## On the biaxial strain in the (0001) plane required for a given minimum direct gap of KBiTe2 (R-3m)

I searched for the biaxial strain in the (0001) plane that gives KBiTe2 (R-3m) a minimum direct gap of 1.539 eV, accepting a deviation of 0.007 eV. All runs used r2SCAN with the unnamed plane-wave code. No settings other than -0.8, 0, +0.8 and +1.6 % can be used for the runs.

At 0 %, the calculation gives 1.631 eV. The value is above the target. Since one point does not indicate the direction, I tried -0.8 % next, which gave 1.679 eV.

Drawing a straight line through the two most recent points puts the target near +1.53 %, so the next run is at +1.6 %, the closest setting available, and it yields 1.534 eV. The result is within the tolerance, which ends the search after three runs.